At which share of S replaced by Te does the lattice parameter b of InBiS3 (R3m) reach 4.0203 Å, within 0.0200 Å? I answer this with rVV10 calculations in Quantum ESPRESSO. Runs are available at 0, 33.3, 50, 83.3 and 100 % and at no other settings.

The first run, at 83.3 %, gives 4.3651 Å.

This is too high. A single run does not tell me the direction, so I add a run at 50 % and get 4.1644 Å.

From a straight line through the last two points, the target lies at roughly 26 %. I use 33.3 % and get 4.0593 Å.

Since the last step helped but did not suffice, I go further, to 0 %, and obtain 3.9789 Å.

The search ends without a match. Results for 0 % and 33.3 %, adjacent settings, fall on either side of 4.0203 Å, and both are outside the tolerance. 33.3 % comes closest at 4.0593 Å. Interpolating linearly between them, I estimate the target setting at about 17 %.